I used HSEsol in VASP to find which of 12 crystals of four elements reaches a band gap of 1.650 eV. The tolerance was 0.200 eV, and each run covered one candidate. The crystal structures had been relaxed beforehand with r2SCAN, a different method from the one used here. The candidates and their known mean atomic mass:

| candidate | structure | mean atomic mass (u) |
|---|---|---|
| La2ScBiO6 | Fm-3m | 62.8 |
| ZrPtSn2S8 | C2/m | 65.0 |
| Mg3ZnTe2Se2 | Cmmm | 68.9 |
| Zn3AlInO6 | R3m | 39.4 |
| GeBi2Te2S2 | Imm2 | 115.7 |
| Mg6Te2Se3S | P3m1 | 55.8 |
| Mg2TaAlO6 | Fm-3m | 35.3 |
| Al5InAs5P | Pm | 54.6 |
| Al2Ga4As3P3 | P1 | 54.2 |
| Zn6Te2Se3S | P3m1 | 76.4 |
| Lu2NbAlO7 | Cm | 52.9 |
| ZrHfSi2O8 | Cm | 37.8 |

The choice was guided by earlier results for crystals of four elements. In those, a higher mean atomic mass mostly came with a smaller band gap.

The search began with Mg3ZnTe2Se2. That gives 0.401 eV. The value is too low. Next came Al2Ga4As3P3, with a lower mean atomic mass of 54.2 u. That gives 2.001 eV. The linear estimate from the last two results points to a mean atomic mass near 57.4 u. The closest remaining candidate is Mg6Te2Se3S, with 55.8 u. Its result is 2.356 eV. With Mg6Te2Se3S, the rule of thumb failed. Other factors besides mean atomic mass matter here. The next candidate, ZrPtSn2S8, has a higher mean atomic mass of 65.0 u and gives 1.510 eV. That matches the target of 1.650 eV. The search ends with this crystal, after four runs.